Here I looked for the pressure that gives NaTaO3 (cubic perovskite) a band gap of 2.25 eV, allowing a deviation of 0.01 eV. All runs used LDA in VASP 6.6.1. Since the calculations can only be done at 0, 4, 8 and 16 GPa, the question really comes down to which of these settings gets closest.

At 16 GPa, the starting point, the result is 2.35 eV.
Starting at an extreme setting has a useful consequence here: the value was too high, so every remaining candidate lies on the same side. The next run used 4 GPa and returned 2.25 eV.
That is within the tolerance, so the search stops here.